Finding a target transverse speed of sound among crystals of four elements

The goal is a crystal with a transverse speed of sound of 2.77 km/s. A deviation of up to 0.10 km/s is accepted. There are 9 crystals of four elements to choose from. We calculate them one by one with MACE-MPA-0 in MACE.

The mean nearest-neighbour distance of each candidate is known from earlier calculations. The values are listed below.

| candidate | structure | mean nearest-neighbour distance (Å) |
|---|---|---|
| Na4TiSnO6 | C2 | 2.1301 |
| Ti2Mo2CN3 | Imm2 | 2.1448 |
| ZrNbPb2O6 | P4/m | 2.1960 |
| CaCu2GeTe4 | Aem2 | 2.6633 |
| Y2HfTiO7 | C2/m | 1.9688 |
| MgCd2HgSe4 | Pmm2 | 2.6492 |
| HfTa2ZnO8 | P2 | 1.9629 |
| Li2MgSnS4 | Pc | 2.4299 |
| ZnSiH2O4 | Pm | 1.3724 |

Among crystals of four elements, earlier results link a larger mean nearest-neighbour distance to a lower transverse speed of sound in most cases. This guides the search.

1. First comes ZnSiH2O4. Its result is 4.31 km/s.
2. Too high. The next candidate should have a larger mean nearest-neighbour distance. Y2HfTiO7, at 1.9688 Å, gives 2.74 km/s.

The crystal matches the target within the tolerance. The search ends.